Calculations with HSE06@PBE in GPAW are used to find out at which number of layers the electron affinity of MoSe2 (P6_3/mmc) equals 3.617 eV, to within 0.020 eV. Before these calculations, the structures had been relaxed with a different method, rev-vdW-DF2. The set of settings for which runs can be carried out is fixed to 1, 2, 3 and 4 layers.

A first run is made at 3 layers. It gives 3.697 eV. That is higher than needed. To find out which way to go, a second run is made at 1 layer, with the result 3.346 eV. With the target between the values found at 1 layer and 3 layers, the search continues at 2 layers, in between. The result is 3.606 eV. The search is complete after three runs, because this value is within the tolerance.